**Volume per atom of Fe3NiB4 (Pmn2_1) versus biaxial strain in the (100) plane: search for a target value**

Target: a volume per atom of 8.095 Å³ for Fe3NiB4 (Pmn2_1), within 0.007 Å³. The biaxial strain in the (100) plane is varied, and each run is calculated with SevenNet-0 in SevenNet 0.13.0. The available settings are limited to 0, +0.75, +1.5 and +2.25 %.

The run at 0 % comes first and gives 7.949 Å³. The value so far is too low. Since stretching a crystal usually gives it more volume, the next setting is +0.75 %, which gives 7.997 Å³. A straight line through the last two runs reaches the target at about +2.28 %. The nearest available setting, +2.25 %, gives 8.091 Å³. The result is within tolerance, which ends the search after three runs.